The question was at which strain along [010] under uniaxial stress the density of Ta3AgW4 (Pm) came to 16.97 g/cm³, within 0.01 g/cm³. This was answered by EAM calculations in LAMMPS 22 Jul 2025. The runs were limited to -0.5, 0, +0.5 and +1 %. No other settings were possible.

A first calculation at 0 % gave 16.94 g/cm³.

Since the value was too low and stretching a crystal usually lowers its density, the setting was moved to −0.5 %. That run gave 16.97 g/cm³. This result was close enough to the target of 16.97 g/cm³, within the tolerance, and the search was finished.